The aim is to identify, among 10 crystals that contain aluminium, one whose elastic constant C11 equals 190.9 GPa within 10.0 GPa. Each candidate is calculated separately in CP2K 2026.2 using rev-vdW-DF2. The volume per atom of each candidate is known from earlier calculations and is listed below.

| candidate | volume per atom (Å³) |
|---|---|
| Al2Cu (antifluorite) | 16.13 |
| AlInTe2 (P-6m2) | 34.47 |
| LuAl2 (cubic Laves) | 19.03 |
| TiAlC2 (P4/mmm) | 10.00 |
| CaAl2 (cubic Laves) | 21.36 |
| BaAl2Te4 (I422) | 35.69 |
| SrAl2Te4 (I422) | 33.36 |
| MgAl (R-3m) | 20.01 |
| AlGaSbAs (R3m) | 27.03 |
| AlN (rock salt) | 8.40 |

Among crystals that contain aluminium, earlier results indicate that a larger volume per atom mostly goes with a lower elastic constant C11. The choice of candidates follows this trend.

1. For the first candidate, TiAlC2, the calculation yields 380.8 GPa.
2. Too high, so CaAl2 is tried next, with a larger volume per atom of 21.36 Å³. Its result is 106.1 GPa.
3. A linear estimate from the two most recent results places the target near a volume per atom of 17.85 Å³. The closest remaining candidate is LuAl2 (19.03 Å³), which yields 185.0 GPa.

The deviation from the target is within the tolerance, which identifies this crystal as the one sought.